Out of 10 molybdenum vacancies, which one has a defect formation energy of 5.8 eV (within 0.1 eV)? To find out, we calculated the defect formation energy for the candidates one after the other, using PBE+D3(BJ) in the unnamed code.

Here are the maximum shifts of a host atom of all the candidates, as found in earlier calculations.

```
candidate,crystal structure,defect,max. shift of a host atom (Å)
WMoSe2S2,P3m1,"Mo vacancy (next to 6 Se), cell of 35 atoms",0.118
WMo3Se3S5,Pm,"Mo vacancy (next to 4 S and 2 Se), cell of 23 atoms",0.401
MoSeS,Cm,"Mo vacancy (next to 2 S and 4 Se), cell of 23 atoms",0.518
WMoO4,P-6m2,"Mo vacancy, cell of 23 atoms",0.136
TaMoS4,P-6m2,"Mo vacancy, +1% biaxial strain in the (0001) plane, cell of 23 atoms",0.070
W2Mo2Se7S,Cm,"Mo vacancy (site 1 of 2), cell of 23 atoms",0.500
TiTaMo2S8,Pmm2,"Mo vacancy (site 2 of 2), cell of 23 atoms",0.118
Mo4TeSe7,P3m1,"Mo vacancy (site 1 of 4), cell of 47 atoms",0.113
WMoS4,P-3m1,"Mo vacancy, cell of 47 atoms",0.029
W2Mo2Te7Se,Pm,"Mo vacancy (next to 6 Te and 2 W), cell of 23 atoms",0.610
```

Previous results for molybdenum vacancies suggest that the maximum shift of a host atom and the defect formation energy tend to move in opposite directions: a larger maximum shift of a host atom mostly means a lower defect formation energy. We let this guide our choice.

For the Mo vacancy in W2Mo2Se7S, our first candidate, we get a defect formation energy of 5.1 eV. This is too low, so next we tried a crystal with a smaller maximum shift of a host atom: the Mo vacancy in WMo3Se3S5, whose maximum shift of a host atom is 0.401 Å. It gives 5.8 eV. This crystal fits the target of 5.8 eV, and the search ends after two runs.